Here's the question. At what pressure does the density of Si3Ge2Sn3 (R3m) reach 4.693 g/cm³, within 0.007 g/cm³? We answer it with GFN1-xTB calculations in tblite. We can't pick any setting we like. We can run at 0, 0.5, 1, 1.5 and 2 GPa, and only there.

At 0 GPa, the result is 4.591 g/cm³. That's our starting point.

So far the value is too low. We know that pressure raises the density. So the next setting is 1 GPa. It gives 4.661 g/cm³.

A linear estimate from the last two runs says about 1.46 GPa. Closest available is 1.5 GPa. It gives 4.696 g/cm³.

This one is within the tolerance. So we are finished. It took three runs.

Let's put all the runs in one table, first to last.

| pressure (GPa) | density (g/cm³) |
|---|---|
| 0 | 4.591 |
| 1 | 4.661 |
| 1.5 | 4.696 |